The aim was to find which of 9 crystals that contain niobium had an effective electron mass of 2.966 mₑ, within 0.070 mₑ. The effective electron mass was calculated for one candidate at a time with PBE in CP2K.

For each candidate the band gap was known from earlier calculations, as listed in the following table.

```
candidate,structure,band gap (eV)
Li2NbCo3O8,R-3m,0.86
LiNb2AgO6,R3,2.49
Na2TaNbO6,P4/m,1.87
LuScTaNbO8,P2,3.59
LaYTaNbO8,P2,3.46
Li3NbTeS3,R3m,2.20
NbAlO4,P2_1,3.28
TaNbAl2N4O2,P1,2.88
Sc6TaNbO14,C2,3.09
```

Earlier results for crystals that contain niobium showed that those with a larger band gap mostly had a larger effective electron mass. This guided the choice of candidates.

Na2TaNbO6 came first and gave an effective electron mass of 0.430 mₑ. Since the value fell short of the target, LuScTaNbO8, with its larger band gap of 3.59 eV, was taken next, giving 2.917 mₑ. This one fell within the tolerance and was taken as the result of the search for 2.966 mₑ.